For Ru (hcp), the question is which biaxial strain in the (0001) plane gives a Drude plasma energy of 8.83 eV, with a tolerance of 0.03 eV. The runs use r2SCAN in the unnamed code. Calculations are available only at 0, +1, +2 and +3 %.

The first run, at 0 %, gives 8.99 eV.

At the first setting, which lies at the edge of the range, the value was too high. The search continues on the only side left, with +1 %, and the result is 8.83 eV. This meets the target of 8.83 eV within the tolerance, which ends the search.